Which of 10 crystals of space group P3m1 has a maximum zone-centre phonon frequency without LO shift of 337.6 cm⁻¹, within 20.0 cm⁻¹? We calculate the maximum zone-centre phonon frequency without LO shift for one candidate at a time. Each run uses SevenNet-l3i5 in SevenNet.

Previous calculations provide the mean nearest-neighbour distance for all candidates. They are listed in the following table.

```
candidate	mean nearest-neighbour distance (Å)
ZnGeN2	1.8945
TaWC	2.1420
Al6CoRu3	2.4945
HgZnTe2	2.7433
MgGeN2	1.8907
ZnPbTe2	2.7978
Si3Ge	2.3862
CoCuPt	2.5379
Co5Au4Sn3	2.5805
HfSi7C8	1.9107
```

The choice is guided by earlier results for crystals of space group P3m1. In those, the mean nearest-neighbour distance and the maximum zone-centre phonon frequency without LO shift mostly move in opposite directions. A larger mean nearest-neighbour distance therefore points to a lower maximum zone-centre phonon frequency without LO shift. First comes Co5Au4Sn3. The calculated maximum zone-centre phonon frequency without LO shift is 217.1 cm⁻¹. This is too low. So we pick a crystal with a smaller mean nearest-neighbour distance: Al6CoRu3, with 2.4945 Å. It gives 372.7 cm⁻¹. Draw a straight line through the last two points. It meets the target at a mean nearest-neighbour distance of about 2.5139 Å. We take CoCuPt, with 2.5379 Å, which gives 299.2 cm⁻¹. Look at the range of mean nearest-neighbour distance that the search points to. It runs from 2.4945 Å to 2.5379 Å. This range follows from the results so far and from the rule that guided the search. None of the remaining candidates lies in it. Of all crystals tried in the three runs, Al6CoRu3 came nearest, at 372.7 cm⁻¹. So the search ends without finding the wanted crystal.